Identification among point defects in crystals that contain selenium of a crystal with a given change in volume per atom

The aim is to identify, among 12 point defects in crystals that contain selenium, one whose change in volume per atom equals -0.6 % within 0.1 %. Each candidate is calculated separately in VASP 6.6.1 using rev-vdW-DF2.

The table below shows the distance to the site's neighbours of each candidate, as obtained in earlier calculations.

```
candidate	crystal structure	defect	mean distance to neighbours (Å)
HfTiSe2S2	P3m1	Bi-doped, cell of 24 atoms	3.09
GaIn3Se4	P3m1	Hg-doped, cell of 32 atoms	2.73
ZrVSe2S2	P-3m1	N-doped, cell of 24 atoms	2.06
TiWTe2Se2	P-6m2	S-doped, cell of 24 atoms	2.42
Bi4As2Se3	P-3m1	Sn-doped, cell of 36 atoms	3.06
TiPtTe2Se2	P-3m1	Rh-doped, cell of 24 atoms	2.63
PdPtSe2S2	P-1	12.5% Br	2.69
Mo4Te6SeS	Pm	Fe-doped, cell of 24 atoms	2.65
WMo3Te5Se3	P3m1	Bi-doped, cell of 36 atoms	2.90
PtMoTeSe3	P3m1	I-doped, cell of 24 atoms	2.76
GaSe	P-6m2	W-doped, cell of 32 atoms	2.44
Hf2SeS3	P3m1	As-doped, cell of 24 atoms	2.69
```

For point defects in crystals that contain selenium, previous results show a tendency for the change in volume per atom to be larger where the distance to the site's neighbours is larger. This is used to guide the search.

Hg-doped GaIn3Se4 is taken as the starting candidate, and its change in volume per atom is found to be 0.1 %. That is too high, so the next candidate has a smaller distance to the site's neighbours: Rh-doped TiPtTe2Se2, at 2.63 Å. It gives -0.7 %. The result is within the tolerance, and the search ends with this crystal.